Selection of a crystal with a target band gap from crystals of space group P6_3/mmc that contain tellurium

A band gap of 1.6 eV, within 0.1 eV, is the target of this search among 9 crystals of space group P6_3/mmc that contain tellurium. For each candidate, the band gap is obtained from a separate LDA calculation in GPAW 26.7.0. The volume per atom of each candidate, known from earlier calculations, is listed below.

| candidate | volume per atom (Å³) |
|---|---|
| RbAuTe | 31.26 |
| GaTe | 28.75 |
| MgTe | 30.23 |
| Rb2Te | 38.12 |
| NbTe2 | 24.29 |
| Na2Te | 25.66 |
| HgTe | 32.24 |
| InTe | 33.43 |
| Cs2Te | 43.12 |

Earlier results for crystals of space group P6_3/mmc that contain tellurium show that those with a larger volume per atom mostly have a larger band gap. This is used to guide the choice of candidates. As the first candidate, NbTe2 is calculated, and its band gap comes out as 0.0 eV. This result is below the target, so a crystal with a larger volume per atom is taken next: InTe, whose volume per atom is 33.43 Å³. It gives 0.2 eV. A larger volume per atom is sought in the next candidate because the last result lies below the target. This leads to Cs2Te, with 43.12 Å³, which gives 1.8 eV. The last result exceeds the target. A candidate with a smaller volume per atom is therefore calculated: Rb2Te (38.12 Å³), which yields 1.4 eV. The search was ended at this stage. According to the guiding rule and the values computed so far, a volume per atom between 38.12 Å³ and 43.12 Å³ would be required. None of the untried candidates has a volume per atom in that range. The closest value, 1.8 eV, was obtained for Cs2Te.